Task: find the strain along [001] under uniaxial stress at which Na2Se (antifluorite) has a uniaxial stress of -0.8 GPa, give or take 0.1 GPa. Each run uses PBE in VASP 6.6.1. Bear in mind that the runs are limited to -2, -1, +1 and +2 %.

Run one, at -1 %, returns -0.4 GPa. The result so far is too high. Physics gives a guide here: more stretching needs more tensile stress. Following it, we choose -2 % and obtain -0.8 GPa. This meets the target of -0.8 GPa. We stop here.